The biaxial strain in the (0001) plane at which SiC (P6_3mc) reaches a target volume per atom

We ask at which biaxial strain in the (0001) plane the volume per atom of SiC (P6_3mc) reaches 10.623 Å³, within 0.030 Å³. We answer this with r2SCAN calculations in GPAW. Calculations are available only at 0, +1.2, +2.4 and +3.6 %.

The first run, at 0 %, gives 10.380 Å³. The current result is too low. It is known that stretching a crystal usually gives it more volume. This points to +2.4 %, which yields 10.840 Å³. We draw a straight line through the last two results. It reaches the target at about +1.3 %. At +1.2 %, the nearest option, we obtain 10.609 Å³. It matches 10.623 Å³ within the tolerance. The search ends after three runs.